For Ti3VN4 (Pm-3m), the task is to find the pressure at which the mean nearest-neighbour distance equals 2.1031 Å to within 0.0010 Å. The runs below are r2SCAN calculations done in VASP. The runs can only be made at the following settings: 0, 2.5, 5 and 10 GPa.

We start at 0 GPa. This gives 2.1124 Å.
To correct a value that is too high, we use the fact that pressure usually brings the atoms closer together. This leads to 2.5 GPa, and the run gives 2.1063 Å.
The last step went the right way but not far enough. The next run goes further, to 10 GPa, and gives 2.0891 Å.
A straight line through the last two runs reaches the target at about 3.9 GPa. The nearest available setting is 5 GPa, which gives 2.1003 Å.
The target 2.1031 Å lies between the results for 2.5 GPa and 5 GPa, which are neighbouring settings, but neither result is within the tolerance. The closest is 5 GPa, with 2.1003 Å. A straight line between the two results reaches the target at about 3.8 GPa.